The search covers 13 crystals of two elements. Its aim is a Fermi velocity of 9.2 ×10⁵ m/s, within 0.3 ×10⁵ m/s. Each step is one calculation with PBE in Quantum ESPRESSO 7.5. Each candidate has a volume per atom from earlier calculations. These values are collected in the table.

```
candidate,structure,volume per atom (Å³)
LiGa2,fluorite,17.946
Li2Pd,P6/mmm,14.089
TiAl,P-3m1,16.908
CoRu,Cmmm,12.387
HfSi,NiAs type,20.152
FeCo3,P-3m1,11.107
MnAu2,I4/mmm,16.877
PtGe,zinc blende,22.194
MnNi2,I4/mmm,11.763
RhMo2,fluorite,17.837
FeCo,Cmme,11.433
Ru3Mo,Cu3Au type,14.243
ZnRe,CsCl type,14.048
```

The choice of candidate follows a rule for crystals of two elements. In earlier results, a larger volume per atom mostly came with a higher Fermi velocity. The calculation for CoRu comes first. Its Fermi velocity is 3.4 ×10⁵ m/s. The result falls short. Next comes HfSi, with a larger volume per atom of 20.152 Å³. The calculation gives 4.8 ×10⁵ m/s. The target is higher. Hence PtGe is tried, whose volume per atom is larger at 22.194 Å³. Its value is 9.2 ×10⁵ m/s. This result meets the target of 9.2 ×10⁵ m/s. The search ends with this crystal.